**Screening crystals of four elements for a given band gap**

This entry searches 9 crystals of four elements for one with a band gap of 0.8 eV, within 0.1 eV. Candidates are calculated one by one with SCAN in VASP. Before these calculations, all structures had been relaxed with r2SCAN+D3(BJ).

Known mean atomic mass for each candidate:

```
candidate,structure,mean atomic mass (u)
NbAuSe2O7,Cmcm,51
GaB3PN3,Pmm2,22
W2Mo2TeSe7,Pm,103
MnH4S2Cl2,C2/m,22
TaNbW2Se8,Pmm2,106
ZrHf2Se4S2,Cm,92
ZrHfTi2S8,P2/m,52
NbReSe2S2,P-6m2,84
Nb2MoSnSe8,Pmm2,86
```

For crystals of four elements, earlier results indicate that the band gap is mostly smaller where the mean atomic mass is higher. The search uses this to decide which candidate to try.

First candidate: TaNbW2Se8, with 0.0 eV. This is too low. The next candidate is NbReSe2S2, whose mean atomic mass is lower, at 84 u. It gives 0.0 eV. That is too low. So the next candidate has a lower mean atomic mass: ZrHfTi2S8, with 52 u. It gives 0.5 eV. Below the target. A lower mean atomic mass is needed, so NbAuSe2O7 comes next, with 51 u. Its result is 0.8 eV. This is the one that was looked for, with the target of 0.8 eV met.